The share of Ca replaced by Sr at which Ca3AsBr3 (Pm-3m) attains a given density

The task is to find the share of Ca replaced by Sr that brings the density of Ca3AsBr3 (Pm-3m) to 3.706 g/cm³, within 0.020 g/cm³, with LAK calculations in VASP 6.6.1. Calculations are available only at 0, 33.3, 66.7 and 100 %.

The initial run at 0 % yields 3.416 g/cm³.

The first run, at the extreme end of the available settings, gives a value below the target, so only the settings on one side remain. The next is 33.3 %, which gives 3.560 g/cm³.

A linear estimate from the last two runs puts the target near 67 %. The closest setting available is 66.7 %, which gives 3.707 g/cm³.

This is close enough to the target, and three runs suffice.